# Screening crystals of three elements by minimum direct gap

Goal: among 10 crystals of three elements, one with a minimum direct gap of 1.167 eV, within 0.050 eV. Candidates run one by one with AM05 in SIESTA. Geometries come from an earlier relaxation with PBEsol. Each candidate with its known mean atomic mass:

```
candidate        mean atomic mass (u)
TaNO (P2_1/c)                    70.3
LaAlSe3 (R-3c)                   80.6
Ga6AsP5 (P3m1)                   54.0
Al5As4P (I-4m2)                  46.6
Ge2TeSe (R-3m)                   88.0
CdSnO3 (R-3)                     55.8
Hf5SiN8 (R-3m)                   73.8
SrSnO3 (Imma)                    50.9
HfSiO4 (P2)                      45.1
Sc3Al2N5 (C2/m)                  25.9
```

In earlier results for crystals of three elements, the minimum direct gap is mostly smaller when the mean atomic mass is higher. This is used to pick candidates. The first candidate, LaAlSe3, gives 0.705 eV. That is too low, so the next candidate has a lower mean atomic mass: Hf5SiN8, with 73.8 u. It gives 1.140 eV. This is the crystal sought, found after two runs.